Among 9 crystals of space group Fmmm, the one with a minimum optical phonon frequency of 130.71 cm⁻¹, within 1.00 cm⁻¹, was sought by calculating one candidate after another with PBEsol in the unnamed plane-wave code. Earlier calculations give the volume per atom of every candidate, and these values are collected in the following table.

```
candidate	volume per atom (Å³)
Ta2F	15.7
Nb2F	15.5
TaNbSi	15.9
NbW2	16.2
TiW2	15.7
TaMoSi	15.0
TaW2Si6	13.7
TiTa2Al9	15.6
V2F	11.9
```

Among crystals of space group Fmmm, a larger volume per atom has mostly gone along with a lower minimum optical phonon frequency in earlier results, which served as a guide in this search.

TaMoSi is taken first, and its minimum optical phonon frequency comes to 117.64 cm⁻¹. Being too low, the result leads to TaW2Si6, a candidate with a smaller volume per atom of 13.7 Å³. Its calculation gives 128.73 cm⁻¹. Since the result lies below the target, the next candidate has a smaller volume per atom. It is V2F, at 11.9 Å³, and it gives 160.46 cm⁻¹. Taken together, the results so far and the rule guiding the search place the sought crystal at a volume per atom between 11.9 Å³ and 13.7 Å³. None of the untried candidates falls in that interval, so the search ends here without a match. The nearest result was that of TaW2Si6, at 128.73 cm⁻¹.